This search looks for the pressure that gives C (diamond) a volume per atom of 5.370 Å³, within 0.010 Å³. All runs use LDA in ABINIT. Calculations can be done for 0, 5, 10, 15 and 20 GPa and for no other settings.

The first run is at 0 GPa. It gives 5.534 Å³. The value so far is too high. It is known that pressure lowers the volume per atom. So the next setting is 10 GPa. It gives 5.421 Å³.

Drawing a straight line through the two latest runs points to about 14.5 GPa. So the next run is at 15 GPa, which gives 5.368 Å³. The value is within the tolerance. The target was 5.370 Å³. Runs made: three runs.